At what pressure does the band gap of GeBiSb3S7 (P3m1) reach 0.38 eV, within 0.01 eV? Calculations with rVV10 in VASP 6.6.1 answer the question. The calculations could be run only at 0, 0.5, 1 and 2 GPa.

The first run, at 0 GPa, gives 0.43 eV.

Starting at one end of the range gave a value above the target. The search can now only go in one direction. It continues with 0.5 GPa. The result there is 0.38 eV. That is within the tolerance, so the search ends here.